We want the biaxial strain in the (001) plane that brings the density of Fe2CoNi2Pt3 (Pmm2) to 13.669 g/cm³, allowing 0.010 g/cm³ either way. Calculations with MACE-MPA-0 in MACE settle this. We can only run the calculation at 0, +0.5, +1 and +1.5 %.

We start at 0 %, which gives 13.704 g/cm³. With the value too high at this point, the physics helps: stretching a crystal usually lowers its density. Following that, the next setting is +1 %, which gave 13.593 g/cm³. Following a straight line through the last two runs, the target falls at about +0.32 %. So the next run is at +0.5 %, the nearest available setting, giving 13.649 g/cm³. The target of 13.669 g/cm³ lies between the results for 0 % and +0.5 %, which are neighbouring settings, but neither is within the tolerance. The closer one is +0.5 %, with 13.649 g/cm³. A straight line between the two results reaches the target at about +0.32 %.